# Biaxial strain in the (001) plane needed for a given minimum direct gap in W2Se3S (Cm)

The aim is to find the biaxial strain in the (001) plane at which W2Se3S (Cm) has a minimum direct gap of 1.588 eV, within 0.002 eV. Method: r2SCAN+D3(BJ) in GPAW. The search is limited to 0, +0.8, +1.6 and +2.4 %, as runs at other settings are not possible.

The first run, at 0 %, gives 1.595 eV. Starting at the extreme setting left a value that is too high. Every remaining setting lies on one side. The next run uses +0.8 % and gives 1.589 eV. Close enough to the target. Search finished after two runs.